# Target estimated Vickers hardness: candidates from crystals that contain arsenic

Aim: find among 13 crystals that contain arsenic one whose estimated Vickers hardness is 5.7 GPa, within 0.1 GPa. Candidates are run one by one with PET-OMAD-S in UPET 0.3.1.

The table below gives the formation energy of every candidate, taken from earlier calculations.

```
candidate,formation energy (eV/atom)
AlIn3Sb2As2 (C2),-0.16
InBAs2 (R3m),0.25
AlGa2InSb3As (Cm),-0.12
AlIn4As5 (R3m),-0.23
Al4AsP3 (R3m),-0.53
AlIn4As4P (Cm),-0.24
In5SbAsP3 (R3m),-0.15
Al3InAs4 (P-43m),-0.36
In3SbAs2 (P3m1),-0.14
Al7Sb4As3 (Cm),-0.23
AlIn2AsP2 (I-4m2),-0.30
Al2InAs3 (P3m1),-0.33
Al3InBAs5 (R3m),-0.14
```

Previous results suggest that, for crystals that contain arsenic, the estimated Vickers hardness is mostly lower where the formation energy is higher. Candidates are picked with this in mind.

1. We begin with AlIn3Sb2As2. Its estimated Vickers hardness is calculated as 3.5 GPa.
2. Too low. Moving to a lower formation energy, we try Al4AsP3 (−0.53 eV/atom), which gives 6.2 GPa.
3. Too high. Moving to a higher formation energy, we try Al3InAs4 (−0.36 eV/atom), which gives 4.8 GPa.

Left the search there after three runs. On present results and the search rule, the wanted formation energy lies between −0.53 eV/atom and −0.36 eV/atom, but no candidate left untried comes within those bounds. The nearest miss was Al4AsP3 at 6.2 GPa.